Goal: a band gap of 0.9 eV (within 0.1 eV) for AlGa2P3 (Cc), to be reached by adjusting the share of P replaced by As. All runs used PBEsol in GPAW. Before these runs, the structures had been relaxed using r2SCAN. We could run the calculations at 0, 16.7, 50, 83.3 and 100 %, and at no other settings.

A first calculation at 83.3 % gave 1.1 eV. Too high. With only one point the direction was not known, so a second run followed at 100 %, giving 0.9 eV. The result lay within the tolerance, so the search stopped there.